Finding a crystal with a chosen maximum atomic spin moment among films that contain palladium

Which of 14 films that contain palladium has a maximum atomic spin moment of 0.89 μB, within 0.09 μB? We calculate the maximum atomic spin moment with LDA in SIESTA 5.4.2, one candidate at a time. For the geometry, we relied on structures that had already been relaxed with PBEsol.

Earlier calculations give us a starting point: the density of states near the Fermi level of each candidate, shown in the table below.

```
candidate         crystal structure                     film  DOS within 0.2 eV of the Fermi level (states/eV per atom)
Ti3Au2Pd(110)                     –   7 Å, Pd at the surface                                                       1.37
Fe3CoNiPd(010)                 Amm2                    7.3 Å                                                       1.07
NiPdPt(0001)                      –  13 Å, Pd at the surface                                                       1.72
Co3PdPt2O6(010)                C2/m                   12.7 Å                                                       0.46
Co4NiPd2(100)                     –  10 Å, Ni at the surface                                                       1.20
Co4Pd2Pt(100)                     –  10 Å, Pt at the surface                                                       1.13
FeCo2Pd2(100)                  C2/m                   10.9 Å                                                       1.09
Co4Pd2Ir(100)                     –  10 Å, Ir at the surface                                                       1.20
NiPd(100)                      C2/m                    4.3 Å                                                       1.80
Co3Pd(100)                     Imm2                    3.9 Å                                                       1.28
Fe2Pd3Te5(11-20)                  –  10 Å, Fe at the surface                                                       0.82
MnFeNiPd(110)                  Pmm2                    6.4 Å                                                       0.92
CrCo2Pd3O6(010)                C2/m                   12.8 Å                                                       0.54
Ni3Pd(100)                     Pmmn                    6.2 Å                                                       2.02
```

Earlier results for films that contain palladium show that those with a higher density of states near the Fermi level mostly have a smaller maximum atomic spin moment. We use this to guide the choice among the candidates.

Starting with Ni3Pd(100), we find a maximum atomic spin moment of 0.76 μB. The value lies below the target, so we turn to NiPd(100), whose density of states near the Fermi level of 1.80 states/eV per atom is lower. It comes out at 0.88 μB. So this crystal is the one we were searching for, and we can stop here.